**Crystals of three elements with a prescribed bulk modulus**

Which of 14 crystals of three elements reaches a bulk modulus of 159 GPa, within 8 GPa? Each candidate is calculated in turn with PET-MAD-S 1.6 in UPET.

Earlier calculations supply the volume per atom of the candidates, which the table below collects.

```
candidate  structure  volume per atom (Å³)
Na6BiSb        P-6m2                  29.9
Zr2MoN3        P-3m1                  11.5
ZrTi2N3         P2/m                  10.5
AlIn4P5           Cm                  24.6
BaCaSi4       C222_1                  23.3
In5As3P2         R3m                  27.3
Si3Ge4Sn3        R3m                  25.5
Zn4TeS3           Cm                  21.7
Mg4Bi2O9       P-3c1                  11.5
Zn3CdTe4        P3m1                  30.1
TiSnS4          Imma                  21.8
LiY6Al         P-6m2                  27.8
TiCu4Ag        F-43m                  13.1
HfTa3Si4          Pm                  15.4
```

For crystals of three elements, earlier results show that a larger volume per atom mostly goes with a lower bulk modulus, and this guides the choice.

1. The calculation for In5As3P2, taken first, yields 59 GPa.
2. Since the result is too low, HfTa3Si4 is taken next, with its smaller volume per atom of 15.4 Å³. It gives 189 GPa.
3. Since the result is too high, Zn4TeS3 is taken next, with its larger volume per atom of 21.7 Å³. It gives 66 GPa.

No untried candidate has a volume per atom between 15.4 Å³ and 21.7 Å³, the interval indicated by the results and by the rule guiding the search. The search therefore stops, with the 189 GPa of HfTa3Si4 as the nearest result.